The problem is to find the biaxial strain in the (0001) plane at which the density of K4ZnAs2 (R-3m) reaches 2.536 g/cm³, within 0.007 g/cm³. Calculations with PBEsol in Quantum ESPRESSO are used to answer it. The search is restricted to the settings at which runs can be performed, namely -1, 0, +1 and +2 %.

We begin at 0 %, which yields 2.513 g/cm³. Because stretching a crystal usually lowers its density, a result that is too low tells us on which side of the current setting to look. The next run uses -1 % and yields 2.549 g/cm³. We conclude that the target of 2.536 g/cm³ cannot be met with the available settings. It falls between the results for -1 % and 0 %, neighbours in the list, and both miss the tolerance. The closest result, 2.549 g/cm³, belongs to -1 %. A linear fit between the two points reaches the target at about -0.6 %.